For MgSnO2 (P4mm), we look for the pressure that brings the band gap to 0.9 eV, allowing a tolerance of 0.1 eV. Each run is an r2SCAN+D3(BJ) calculation in VASP 6.6.1. Keep in mind that runs are possible at 0, 2, 4, 6 and 8 GPa and at no other settings.

We start with 0 GPa and obtain 1.8 eV. Too high at the first, end-of-range setting. That leaves settings on one side only. The next, 2 GPa, gives 1.5 eV.

By a linear estimate through the last two runs, the target lies near 6.0 GPa. The run at 6 GPa, the nearest available setting, gives 1.1 eV. A straight line through the last two runs reaches the target at about 8.0 GPa. The nearest setting available is 8 GPa, which gives 0.9 eV. This value is close enough to the target, so the search is finished.